**Setting the mean nearest-neighbour distance of BaAu2PbO4 (C2/m) through the biaxial strain in the (001) plane**

For BaAu2PbO4 (C2/m), the biaxial strain in the (001) plane is sought at which the mean nearest-neighbour distance equals 2.101 Å within a tolerance of 0.001 Å. The calculations use PBE in the unnamed plane-wave code. At settings other than -1.5, -0.75, 0, +0.75 and +1.5 %, no runs could be done.

Starting at 0 %, one obtains 2.105 Å.

The current result is too high, and stretching a crystal usually moves its atoms apart. This fixes the side on which the next setting is chosen. At -1.5 % the calculation gives 2.101 Å. This lies within the tolerance, and the search ends after two runs.